At which biaxial strain in the (001) plane does the maximum zone-centre phonon frequency without LO shift of SrTi2PbO6 (P4/mmm) reach 720 cm⁻¹, within 2 cm⁻¹? This is answered with PET-MAD-S 1.6 calculations in UPET. Calculations can be carried out only at the following settings: 0, +0.75, +1.5 and +2.25 %.

Starting at 0 %, the result is 706 cm⁻¹. Because the opening run used the extreme setting and fell short of the target, the remaining options all lie on one side of it. Next in line is +1.5 %, with a result of 731 cm⁻¹. Drawing a straight line through the last two results points to about +0.84 %. At +0.75 %, the nearest setting available, the result is 719 cm⁻¹. Here the result falls within the tolerance, which concludes the search.